This section asks which thickness of a hydrogen-capped film with (10-10) faces gives Si3Sn (P-3m1) a minimum direct gap of 1.120 eV, within 0.040 eV. Each run is a PBE calculation in GPAW 26.7.0. We can run calculations at 3.5, 7, 10.5 and 14 Å, and at no other settings.

The search begins at 14 Å, with a result of 0.257 eV. With the first run already at an end of the range and its value too low, there was just one direction left to go. Moving that way to 7 Å gave 0.611 eV. We are heading in the right direction but are not there yet. A run at 3.5 Å, further along, gives 1.136 eV. This is close enough to the target of 1.120 eV, within the tolerance, and the search ends after three runs.

For reference, every run described above is collected in the following table, in the order it was carried out.

| thickness (Å) | minimum direct gap (eV) |
|---|---|
| 14 | 0.257 |
| 7 | 0.611 |
| 3.5 | 1.136 |